Exercise: which of 9 crystals that contain sulfur has a transverse speed of sound of 2.445 km/s, within 0.040 km/s? The transverse speed of sound is calculated with PBEsol in the unnamed plane-wave code, one candidate at a time.

The mean atomic mass of each candidate is already known. It is listed below.

```
candidate           mean atomic mass (u)
KTiS2 (P-3m1)                      37.77
Zn3CdSeS3 (R3m)                    60.46
Hg4Se3S (P3m1)                    133.92
AlGa2Cu3S6 (C2/m)                  45.79
CaSnS2 (Cmmm)                      55.73
Ba2Ti2S5O (I4/mmm)                 54.67
Zn6Te3Se2S (P3m1)                  80.42
SnS (rock salt)                    75.38
La2HSeSF (P-6m2)                   68.14
```

Earlier results for crystals that contain sulfur show that those with a higher mean atomic mass mostly have a lower transverse speed of sound. We use this to choose the next candidate.

We start with Ba2Ti2S5O. The result is 3.281 km/s. We are too high. A crystal with a higher mean atomic mass should help. Zn6Te3Se2S has 80.42 u and gives 2.171 km/s. A linear estimate from the last two results gives a mean atomic mass of about 74.06 u. Among the crystals left, SnS is nearest, at 75.38 u. There we get 2.468 km/s. So this is the crystal we wanted. The search took three runs.